Candidate by candidate, PBEsol+D3(BJ) calculations in GPAW test 17 crystals that contain oxygen for a band gap within 0.2 eV of 5.6 eV. We take the structures as relaxed with PBEsol and do not relax them again. The search can draw on the mean atomic mass, known for all candidates and listed below.

| candidate | mean atomic mass (u) |
|---|---|
| ZnSiO3 (Cm) | 28.3 |
| Ca4SbPO (Amm2) | 47.0 |
| SiGeO4 (P2_12_12) | 27.5 |
| Li2GeO3 (Cmc2_1) | 22.4 |
| Cu2O (Pn-3m) | 47.7 |
| MgZnO2 (Pmc2_1) | 30.4 |
| Cu7AgO4 (P2/m) | 51.4 |
| SiGeO4 (C2/m) | 27.5 |
| Si2CO6 (C2) | 18.2 |
| CdCO3 (R-3c) | 34.5 |
| BeO (P4_2/mnm) | 12.5 |
| Li2PbO3 (Cmc2_1) | 44.8 |
| InCuO (Cmme) | 64.8 |
| ZnCd2O3 (P-3m1) | 56.4 |
| Ag3AsO3 (R3c) | 63.8 |
| Sr2InPO6 (Fm-3m) | 41.7 |
| SiO2 (P4_12_12) | 20.0 |

For crystals that contain oxygen, earlier results link the two properties in opposite directions: where the mean atomic mass is higher, the band gap is mostly smaller. That pattern steers the search.

For ZnSiO3, the first candidate, the calculation returns 1.0 eV. Too low. We turn to BeO, whose mean atomic mass is lower at 12.5 u, and obtain 7.1 eV. A linear estimate places the target at a mean atomic mass of about 16.4 u. The candidate nearest to that is Si2CO6, at 18.2 u, and it gives 6.2 eV. The last two results, joined by a straight line, suggest a mean atomic mass of about 22.0 u. Among those left, Li2GeO3 (22.4 u) fits best. Its result is 3.7 eV. A linear estimate from the last two results points to a mean atomic mass near 19.2 u. The closest candidate left is SiO2, at 20.0 u, which yields 5.6 eV. That matches the target of 5.6 eV, and the search ends after five runs.